The question is at which biaxial strain in the (100) plane the band gap of Sr2ZrTiO6 (I4/m) reaches 2.642 eV, within 0.005 eV. I answer it with PBE calculations in CP2K 2026.2. For the structures, I used those obtained earlier by relaxation with PBEsol. The set of settings I can compute is fixed to -0.75, 0, +0.75 and +1.5 %, and no other setting can be checked.

Run 1 is at 0 %. It gives 2.737 eV. This is too high. With only one run, I cannot tell which way to go, so I try -0.75 % next. It gives 2.738 eV. Since the last step moved away from the target, I turn to +1.5 %. The result is 2.640 eV. That meets the target of 2.642 eV within the tolerance, and the search ends after three runs. Interpolating the results, exactly 2.642 eV corresponds to about +1.469 %.